Log: distance to the site's neighbours of Ti2CO (R-3m) as a function of share of Ti replaced by Hf

I am searching for the share of Ti replaced by Hf that brings the distance to the site's neighbours of Ti2CO (R-3m) to 2.2286 Å, within 0.0080 Å. Each run is a PET-OMat-S calculation in UPET 0.3.1. I can only run the calculations at 0, 7.14, 12.5 and 25 %.

At 0 % the result is 2.1661 Å. My starting point was already at the end of the range, and the result there was too low. That leaves only one direction to go, so the next run was 12.5 %, which gave 2.2137 Å. Closer, but not there yet. Going further in the same direction, 25 % gives 2.2520 Å. I found no setting that works. Between the adjacent settings 12.5 % and 25 % the result passes through 2.2286 Å, but neither run is within tolerance. The nearer one is 12.5 % at 2.2137 Å. Drawing a straight line between the two results, I would expect the target at roughly 17.4 %.